The objective was a density of 2.296 g/cm³ (tolerance 0.030 g/cm³) for ZnH6C2 (P2_1/c), adjusted through the pressure. Runs were done in VASP with HSE06+D3. The calculations could be set up at 0, 1, 2, 3 and 4 GPa and at no other settings.

Run one was done at 0 GPa and gave 1.767 g/cm³. It was known that pressure raises the density. As the current value was too low, the search moved to 2 GPa, which gave 2.081 g/cm³. A straight line through the last two runs reached the target at about 3.4 GPa. The nearest available setting was 3 GPa, which gave 2.186 g/cm³. A straight-line estimate through the last two results gave roughly 4.0 GPa. Rounded to the nearest available setting, 4 GPa, this yielded 2.275 g/cm³. This was within the tolerance, and the search ended after four runs.

All runs from the steps above were collected in the table below, earliest first.

| pressure (GPa) | density (g/cm³) |
|---|---|
| 0 | 1.767 |
| 2 | 2.081 |
| 3 | 2.186 |
| 4 | 2.275 |